Which of 13 crystals that contain antimony has a shear modulus of 46.9 GPa, within 2.0 GPa? We calculate the shear modulus for one candidate at a time with PBEsol in VASP.

Earlier calculations provide the mean nearest-neighbour distance of every candidate. We collect them in the following table.

<table>
<tr><th>candidate</th><th>structure</th><th>mean nearest-neighbour distance (Å)</th></tr>
<tr><td>TaRuSb</td><td>half-Heusler</td><td>2.6513</td></tr>
<tr><td>Li2Be2SbAs</td><td>P-6m2</td><td>2.4866</td></tr>
<tr><td>BSb</td><td>zinc blende</td><td>2.2662</td></tr>
<tr><td>In3Sb2As</td><td>Imm2</td><td>2.7028</td></tr>
<tr><td>La2SbAs</td><td>P4/mmm</td><td>3.1438</td></tr>
<tr><td>Al3GaSb4</td><td>I-42m</td><td>2.6594</td></tr>
<tr><td>Ta3NbRu4Sb4</td><td>P-43m</td><td>2.6502</td></tr>
<tr><td>AlInSbP</td><td>P-4m2</td><td>2.5412</td></tr>
<tr><td>Cu3SbTe4</td><td>P-43m</td><td>2.6931</td></tr>
<tr><td>Na9Sb2P</td><td>Immm</td><td>3.0276</td></tr>
<tr><td>Li4CuAuSb2</td><td>R3m</td><td>2.7170</td></tr>
<tr><td>PbSb2O6</td><td>P-31m</td><td>2.0702</td></tr>
<tr><td>NaIn3Sb2Te2</td><td>P-4m2</td><td>2.8447</td></tr>
</table>

Earlier results for crystals that contain antimony show that those with a larger mean nearest-neighbour distance mostly have a lower shear modulus, and we use this to guide the choice. For the first candidate, In3Sb2As, the calculation gives 22.3 GPa. That is too low, so next comes a crystal with a smaller mean nearest-neighbour distance: Li2Be2SbAs, whose mean nearest-neighbour distance is 2.4866 Å. It gives 31.6 GPa. The straight line through the last two results meets the target at a mean nearest-neighbour distance of about 2.1309 Å, so PbSb2O6, with 2.0702 Å, comes next. It gives 45.9 GPa. Its value matches the target of 46.9 GPa within the tolerance, so this is the crystal the search was meant to find.